Which of 9 crystals of three elements has a density of states near the Fermi level of 0.079 states/eV per atom, within 0.010 states/eV per atom? The density of states near the Fermi level is calculated for one candidate at a time, with r2SCAN in VASP. Relaxation of the structures preceded these runs and used rev-vdW-DF2. The table lists the mean atomic mass of all candidates, known beforehand.

\begin{tabular}{lr}
\hline
candidate & mean atomic mass (u) \\
\hline
B3SbN4 (P-6m2) & 26.28 \\
CuAgSn2 (P4mm) & 102.21 \\
B2AsN (C2/m) & 27.64 \\
HfTiTe4 (P-3m1) & 122.79 \\
ZnGeN2 (P-6m2) & 41.51 \\
TaSi2C3 (P3m1) & 45.53 \\
InB3N4 (Pmm2) & 25.41 \\
MnSnN2 (P3m1) & 50.42 \\
MoAsI (P-6m2) & 99.26 \\
\hline
\end{tabular}

Earlier results for crystals of three elements show a trend. Those with a higher mean atomic mass mostly have a higher density of states near the Fermi level. This guides the choice of the next candidate.

Starting candidate: CuAgSn2, with 0.409 states/eV per atom.

That is too high. Next comes a crystal with a lower mean atomic mass: MnSnN2, at 50.42 u. It gives 0.243 states/eV per atom.

Too high. So the next pick has a lower mean atomic mass. B2AsN, with 27.64 u, gives 0.112 states/eV per atom.

The result is above the target. InB3N4 has a lower mean atomic mass (25.41 u) and is tried next. It gives 0.083 states/eV per atom.

The target was 0.079 states/eV per atom. This crystal meets it. No further candidates are needed.